Setting the band gap of Li3Sb (Fm-3m) through the pressure

This section determines, by calculation with PBEsol in Quantum ESPRESSO, the pressure that gives Li3Sb (Fm-3m) a band gap of 0.774 eV to within 0.006 eV. At settings other than 0, 3, 6 and 9 GPa, no runs could be done.

Starting at 9 GPa, one obtains 0.811 eV. Since the search began at an end of the range and the result there is too high, only one side of the range is left to examine. The calculation at 6 GPa gives 0.784 eV. The last step went in the right direction but not far enough. The next run is at 0 GPa, further along, and gives 0.719 eV. The target falls between the values obtained at 0 GPa and at 6 GPa. At 3 GPa, an intermediate setting, the result is 0.755 eV. Of the two neighbouring settings 3 GPa and 6 GPa, whose results bracket the target of 0.774 eV, neither lies within the tolerance. The best available value is 0.784 eV, obtained at 6 GPa. A linear interpolation places the target at about 5.0 GPa.